Finding the share of N replaced by C at which YSc2Al2InN6 (P1) reaches a given lattice parameter a

Aim: find the share of N replaced by C at which YSc2Al2InN6 (P1) has a lattice parameter a of 5.17 Å (tolerance 0.01 Å). Method: SevenNet-l3i5, run in SevenNet 0.13.0. We are restricted to 0, 5.56, 8.33 and 16.67 %. Any other setting cannot be run.

At 0 % the result is 5.24 Å. An end setting was used first and its value is too high. Only one side is left to search, and 5.56 % comes next, with 5.20 Å. A straight line through the last two runs reaches the target at about 9.7 %. Nearest available setting is 8.33 %, which gives 5.17 Å. This is close enough to 5.17 Å, so the search ends here, after three runs.